We determine, with rSCAN in VASP 6.6.1, the pressure at which AlGaIn4As6 (Cm) attains a band gap of 0.60 eV to within 0.02 eV. The calculations use structures previously relaxed with r2SCAN. Calculations are available only at 0, 1, 2, 3 and 4 GPa.

A first calculation at 0 GPa yields 0.42 eV. The opening run at an extreme setting came out too low, which leaves settings on one side only. At 1 GPa, the value is 0.51 eV.

A straight line through the last two runs reaches the target at about 2.0 GPa. The nearest available setting, 2 GPa, gives 0.59 eV. This is within tolerance of the target, and no further runs are needed.